Our task is to find the pressure at which AgBr (rock salt) has a volume per atom of 22.907 Å³, within 0.100 Å³. We shall do this by running PBEsol calculations in Quantum ESPRESSO. We are limited to a fixed set of settings here, namely 0, 2, 4, 6 and 8 GPa, so no other values can be chosen.

A first run at 6 GPa returns 20.906 Å³. With the value currently too low, we can use the fact that pressure lowers the volume per atom. This points us to 2 GPa, which gives 22.071 Å³. A linear estimate from the last two runs points to about -0.9 GPa. The nearest setting we can use is 0 GPa, and it gives 22.846 Å³. This is within the tolerance, so the search ends here.